For ZrO2 (P4_2/nmc), the biaxial strain in the (001) plane is varied until the band gap comes to 7.00 eV within 0.04 eV. Method: PBE0@PBE, program: GPAW 26.7.0. Relaxation of the structures had been done with PBE in advance. The available settings are limited to -3, -1.5, 0, +1.5 and +3 %.

The search begins at 0 %, which gives 6.78 eV.

The value is below the target. A second run at -1.5 % is made to find the direction and gives 6.90 eV.

A straight line through the last two runs reaches the target at about -2.7 %. The nearest available setting, -3 %, gives 7.02 eV.

This meets the target of 7.00 eV within the tolerance. No further runs were made.